Target: a minimum direct gap of 0.20 eV for Y2ScInN4 (I4/mmm), within 0.02 eV. The setting varied is biaxial strain in the (110) plane, and each run is carried out with revPBE in Quantum ESPRESSO. These calculations start from structures that had already been relaxed with PBE. No intermediate settings are available, as runs are limited to -2, -1, 0, +1 and +2 %.

We start at 0 %, which gives 0.53 eV. The result exceeds the target. To establish the direction, a further run is made at −2 %, returning 0.68 eV. The change was in the wrong direction, so we turn back and run at +1 %, which yields 0.36 eV. A straight line through the last two runs reaches the target at about +2.5 %. The nearest available setting is +2 %, which gives 0.19 eV. The result is close enough to 0.20 eV, and the search stops here after four runs.